Search over 8 crystals that contain niobium for a Young's modulus of 430 GPa, within 10 GPa. Method: PET-MAD-S 1.6. Program: UPET. One candidate per run.

Known volume per atom, taken from earlier calculations, per candidate:

| candidate | volume per atom (Å³) |
|---|---|
| NbVSi2 (Pmmm) | 14.418 |
| Nb6CN2 (P312) | 13.708 |
| TaNbGa6 (C2/m) | 15.571 |
| TaNbN2 (C2) | 11.470 |
| Ta2Nb2MoC5 (R-3m) | 11.051 |
| Ta2NbWS8 (P2/m) | 19.026 |
| NbVCN (P3m1) | 9.858 |
| Ta5NbV2C8 (P2/m) | 10.636 |

For crystals that contain niobium, earlier results indicate that the Young's modulus is mostly lower where the volume per atom is larger. The search uses this to decide which candidate to try.

1. Ta2NbWS8 is calculated first. It gives 155 GPa.
2. Too low. Next is a crystal with a smaller volume per atom, TaNbN2 at 11.470 Å³. Result: 426 GPa.

That matches 430 GPa. Search done after two runs.